Our aim was to locate the pressure at which GeC (wurtzite) has a density of 5.74 g/cm³, allowing a deviation of 0.01 g/cm³, and we did this through a series of GFN1-xTB calculations in tblite. The calculations could only be carried out at 0, 1.5, 3 and 4.5 GPa, so the answer has to be read from these settings.

Our starting point was 4.5 GPa, where the calculation gave 5.81 g/cm³.

Since pressure raises the density, and the value found so far was too high, the search shifted to 1.5 GPa, where the result was 5.71 g/cm³.

A linear estimate from the latest two points places the target at roughly 2.4 GPa, and the run at the nearest setting, 3 GPa, returned 5.76 g/cm³.

With the neighbouring settings 1.5 GPa and 3 GPa bracketing the target of 5.74 g/cm³ but neither result within the tolerance, the search concluded without success. Of the two, 3 GPa came nearest, at 5.76 g/cm³. Linear interpolation between them gives an estimate of about 2.4 GPa.